# Adjusting biaxial strain in the (0001) plane in V2CoNiSi8 (R3m) until the density matches the target

Goal: a density of 4.39 g/cm³ for V2CoNiSi8 (R3m), within 0.01 g/cm³, by tuning the biaxial strain in the (0001) plane. Calculations: PBE in VASP 6.6.1. Runs are possible at -1, 0, +1 and +2 % and at no other setting.

The first run, at 0 %, gives 4.36 g/cm³.

So far the result is too low. I know that stretching a crystal usually lowers its density, so the next setting to try was -1 %. It gave 4.43 g/cm³. I have to stop without a match. The target of 4.39 g/cm³ falls between the results for -1 % and 0 %, and no setting lies between those two. Neither result is close enough. 0 % comes nearest, at 4.36 g/cm³. Interpolating linearly, the target would be reached at about -0.4 %.